### Finding the strain along [11-20] under uniaxial stress that gives Li2TaNbO6 (R3) a chosen mean nearest-neighbour distance

The aim is to find the strain along [11-20] under uniaxial stress that gives Li2TaNbO6 (R3) a mean nearest-neighbour distance of 1.922 Å, to within 0.001 Å. Runs with PBEsol in VASP settle the question. Runs are available only at the following settings: -4.5, -3, -1.5 and 0 %.

Starting at 0 %, the calculation gives 1.932 Å. The value so far is too high. Since stretching a crystal usually moves its atoms apart, the next setting to try is -3 %, and it gives 1.914 Å. A linear estimate based on the last two runs suggests -1.7 %. Since -1.5 % is the nearest setting available, that is where the next run goes. It gives 1.922 Å. This is close enough to 1.922 Å, so no further runs are needed.